Calculations with PBE+D3(BJ) in GPAW serve to find the biaxial strain in the (0001) plane at which the volume per atom of TaW2MoSe8 (P3m1) equals 19.75 Å³ within 0.06 Å³. Runs could be performed at -3.6, -2.4, -1.2 and 0 % and at no other settings.

The initial run at -3.6 % yields 18.97 Å³.

The result is too low, and because stretching a crystal usually gives it more volume, the search moves to -1.2 %, where the value is 19.74 Å³.

This meets the target: at -1.2 % the value is 19.74 Å³, after two runs in all.